A crystal with the target Debye temperature among crystals that contain fluorine

Among 11 crystals that contain fluorine, I searched for one whose Debye temperature equals 456 K to within 10 K, using PBEsol calculations in GPAW, one candidate at a time. For all candidates, the mean atomic mass is known beforehand. The values are listed below.

| candidate | structure | mean atomic mass (u) |
|---|---|---|
| GaF3 | R-3c | 32 |
| BaSiF6 | R-3m | 35 |
| K2NaInF6 | Fm-3m | 33 |
| Al2InF9 | P-3m1 | 28 |
| K2PdF6 | Fm-3m | 33 |
| Pb2SbF | P4/mmm | 139 |
| CsGaF4 | I-4m2 | 46 |
| CsCaF3 | cubic perovskite | 46 |
| CaClF | P4/nmm | 32 |
| KNiF3 | cubic perovskite | 31 |
| BaTiF6 | R-3m | 37 |

To choose among the candidates, I relied on earlier results for crystals that contain fluorine: in these, the Debye temperature is mostly lower where the mean atomic mass is higher. The Debye temperature of Al2InF9, the first candidate, is 558 K. Since the result exceeds the target, the next candidate has a higher mean atomic mass. I took CsGaF4 (46 u) and obtained 177 K. The value is below the target. Moving to a lower mean atomic mass, I calculated KNiF3, whose mean atomic mass is 31 u, and found 457 K. For KNiF3, I obtain 457 K, which satisfies the target after three runs.